At what pressure does the lattice parameter c of AlGa5Sb6 (P3m1) come to 20.75 Å, within 0.03 Å? To find out, we ran r2SCAN calculations in VASP at several settings. The settings open to us are 0, 1.5, 3, 4.5 and 6 GPa, and no runs are possible in between.

At 6 GPa, the first calculation yields 20.61 Å.

Our current value is too low. Physics points the way here: pressure usually shortens the lattice parameters. Following that, we moved to 4.5 GPa and obtained 20.74 Å. This lies within the tolerance of the target, so the search ends here, after two runs.